A wanted uniaxial stress for TiH2 (fluorite) by adjusting the strain along [111] under uniaxial stress

The question is which strain along [111] under uniaxial stress gives TiH2 (fluorite) a uniaxial stress of -1.621 GPa, with a tolerance of 0.100 GPa. SCAN calculations in VASP 6.6.1 settle it. The choice is limited to -2.4, -1.2, +1.2 and +2.4 %, since calculations are possible at these settings and at no others.

A first run at -1.2 % yields 1.332 GPa.

That lies above the target. To find the direction, a second run is made at +1.2 %, and it gives -1.280 GPa.

Right direction, too small a step. The next run, at +2.4 %, gives -1.569 GPa.

Since the result is within the tolerance, the search ends.